At what biaxial strain in the (001) plane does the strain normal to the plane of TaNbAl2N4O2 (P1) come to 1.987 %, within a tolerance of 0.200 %? Calculations with PBE in VASP are used to find out. For this question the available runs cover -2, -1, +1 and +2 % only.

A first calculation at -1 % returns 0.993 %.

The value so far is too low, and since a crystal that is stretched in a plane usually gets thinner across it, the next setting to try is -2 %, which gives 1.959 %.

With this the result falls inside the tolerance, so no further runs are needed.